# Searching crystals of space group Cc for a target volume per atom

This search looks among 13 crystals of space group Cc for one whose volume per atom equals 12.18 Å³, within 0.70 Å³. Candidates are calculated one after the other with SevenNet-l3i5 in SevenNet.

The mean atomic mass of each candidate is already known and is listed below.

```
candidate  mean atomic mass (u)
Ga2TeSeS                  75.62
AgHgAsS3                  79.93
HfSiN2O                   50.12
Al3GaP4                   34.32
AlGa2N3                   34.74
ZrHf3N2                  109.12
Ga3P2N                    47.52
ZrSi2N4                   29.06
GeCN2O                    25.73
FeNi3B3                   37.76
Ba2SO                     80.68
NbBiO5                    54.55
SiGeP2O                   35.73
```

Among crystals of space group Cc, a higher mean atomic mass has mostly gone with a larger volume per atom in earlier results. This trend guides the choice of candidates. The first calculation is for Ba2SO. Its volume per atom comes out as 29.79 Å³. The last result exceeds the target, so GeCN2O is calculated next, with a lower mean atomic mass of 25.73 u. It gives 10.02 Å³. From the last two points, a straight line predicts a mean atomic mass of roughly 31.73 u. The nearest remaining crystal is Al3GaP4, with 34.32 u. It yields 20.79 Å³. By a straight line through the two latest results, the target lies near a mean atomic mass of 27.45 u. So next is ZrSi2N4, at 29.06 u: 11.07 Å³. The search ends here without a match. Judging by the results so far and the rule that guided the search, the wanted crystal should have a mean atomic mass between 29.06 u and 34.32 u, yet none of the untried candidates falls in that range. The closest result came from ZrSi2N4, at 11.07 Å³.